At what biaxial strain in the (111) plane does the strain normal to the plane of ZnCu (CsCl type) come to -1.05 % within 0.10 %? I determined this with PBEsol calculations in VASP. The available runs cover -2, -1, +1 and +2 % and nothing in between.

At -1 % the result is 0.64 %.

At this point the value was too high, and it is known that a crystal that is stretched in a plane usually gets thinner across it. Following that, I tried +1 %, which gave -0.62 %.

The linear estimate from the last two points is +1.7 %. I take +2 % as the nearest available setting. It gives -1.04 %.

That is close enough, so no further runs were needed.